This entry looks for a density of 4.148 g/cm³, to within 0.200 g/cm³, among 12 crystals that contain silicon, calculating one candidate at a time with PBE in VASP.

Candidates and their known mean atomic mass:

\begin{tabular}{lrr}
\hline
candidate & structure & mean atomic mass (u) \\
\hline
Si2GeC3 & P6\_3mc & 27.47 \\
AgSi & R-3m & 67.98 \\
Si4Sn & R-3m & 46.21 \\
SiSe3 & P6\_3/m & 66.25 \\
Si3F & P6\_3/mmc & 25.81 \\
Hf3WSi2 & P-4m2 & 129.25 \\
RuSi4 & Im-3m & 42.68 \\
CoSi4 & P-43m & 34.25 \\
Zr3WSi & Pm-3m & 97.12 \\
Si3P & Cu3Au type & 28.81 \\
Nd3Si2I & Cmmm & 102.63 \\
BeSi & I-4m2 & 18.55 \\
\hline
\end{tabular}

For crystals that contain silicon, past results show a higher mean atomic mass usually together with a higher density. Candidates are picked accordingly.

AgSi is calculated first and gives 6.771 g/cm³. Too high. Next is CoSi4, which has a lower mean atomic mass (34.25 u), giving 3.609 g/cm³. The two most recent results, joined by a straight line, point to a mean atomic mass of roughly 40.00 u. RuSi4, with 42.68 u, is the nearest remaining candidate, and its calculation gave 4.214 g/cm³. This is the crystal we were looking for, so the search stops here.